We sought, among 14 crystals of space group I-4m2, a crystal with a maximum zone-centre phonon frequency without LO shift of 293.24 cm⁻¹ to within 10.00 cm⁻¹. Candidates were calculated one after another with PET-OMat-S using UPET 0.3.1. Values of the bulk modulus from earlier calculations are collected for all candidates in the following table.

```
candidate   bulk modulus (GPa)
Al3P2N                   105.5
TaAlGa2                  133.0
Ge4C                      83.9
RbFeNiAs2                 39.0
In5As2N3                  79.5
GaB2SbAs2                 88.0
ZrSi2C3                  175.6
ZrCoNiSi2                167.1
Al2GaAsN2                119.0
Sc5Al2InN8               144.6
CoPtB2                   280.1
AlIn2P3                   66.0
AlGa2As2P                 66.4
Al3Ga2As4N                76.5
```

Among crystals of space group I-4m2, a higher bulk modulus has mostly been found together with a higher maximum zone-centre phonon frequency without LO shift in earlier results, and the selection of candidates was guided accordingly.

The search started with Ge4C, whose maximum zone-centre phonon frequency without LO shift comes out as 538.22 cm⁻¹. Since the result is too high, RbFeNiAs2, whose bulk modulus is lower at 39.0 GPa, was calculated next, giving 294.10 cm⁻¹. With the tolerance met, this crystal is identified as the one sought.